## Which biaxial strain in the (010) plane gives Zn6CdO7 (Imm2) the wanted density

The question here is which biaxial strain in the (010) plane brings the density of Zn6CdO7 (Imm2) to 5.863 g/cm³, within 0.007 g/cm³. I ran PBEsol in VASP 6.6.1 to find it. The available runs cover 0, +0.8, +1.6 and +2.4 % and nothing in between.

The first run, at 0 %, gives 5.910 g/cm³.

With the value too high, I used what is known from physics: stretching a crystal usually lowers its density. That pointed me to +1.6 %, and the run gave 5.818 g/cm³.

By a linear estimate from the last two runs, the target lies near +0.82 %. I run the closest available setting, +0.8 %, and get 5.864 g/cm³.

This lies close enough to the target of 5.863 g/cm³, and I stopped after three runs.